Selecting from crystals that contain sulfur by effective hole mass

Which of 8 crystals that contain sulfur has an effective hole mass of 0.232 mₑ, within 0.050 mₑ? The search answers this by calculating one candidate at a time with PBE in GPAW 26.7.0.

For each candidate, the band gap is already known from previous calculations. The table collects these values.

| candidate | structure | band gap (eV) |
|---|---|---|
| LiHS | Pmc2_1 | 3.58 |
| HfS2 | Fd-3m | 0.66 |
| Pb4Te2SeS | Pmm2 | 0.43 |
| Mg6TeSe2S3 | P3m1 | 1.41 |
| AlGaS3 | Cc | 2.08 |
| Cs2Al2SO3 | R-3m | 3.48 |
| Au2S | Pn-3m | 1.84 |
| MgCdHg2S4 | Pmm2 | 0.69 |

Within crystals that contain sulfur, the effective hole mass is mostly larger where the band gap is larger. This rule from earlier results directs the search.

The first run is for Mg6TeSe2S3. It gives 0.488 mₑ. The result is too high. So the search turns to a smaller band gap. The choice is MgCdHg2S4, at 0.69 eV. Its result is 0.267 mₑ. This is within the tolerance. This crystal is the one sought.